Formation energy as a selection criterion for crystals of three elements

Which of 17 crystals of three elements has a formation energy of -2.36 eV/atom, within 0.10 eV/atom? The formation energy is calculated for one candidate at a time with MACE-MPA-0+D3(BJ) in MACE. For all candidates the mean atomic mass is available in advance:

```
candidate         mean atomic mass (u)
Li8SiO6 (P6_3cm)                    12
ZnSn3O4 (P4mm)                      61
Ga2GeS (I-42d)                      61
CuAgS (Cmcm)                        68
Hf2SeS3 (P-3m1)                     89
W2Se3S (Cm)                        106
HfTiO4 (P2/c)                       48
LaAlO3 (P3m1)                       43
MgZnO2 (Pmn2_1)                     30
KLaTe2 (R-3m)                      108
CaGa4O7 (C2/c)                      36
Be4CdSe5 (I-4m2)                    54
KCuO (I4/mmm)                       40
Bi4Te3Se3 (R3m)                    146
AlGa2N3 (I-4m2)                     35
BiSb3S6 (Cm)                        77
ScInO3 (P3m1)                       42
```

Within crystals of three elements, earlier work shows that a higher formation energy is mostly found together with a higher mean atomic mass, and candidates are chosen accordingly.

1. Starting with BiSb3S6, one obtains -0.38 eV/atom.
2. The result exceeds the target. The next candidate is therefore Li8SiO6, whose mean atomic mass is lower at 12 u, and it yields -2.37 eV/atom.

That result is within the tolerance, and this crystal is therefore the one sought.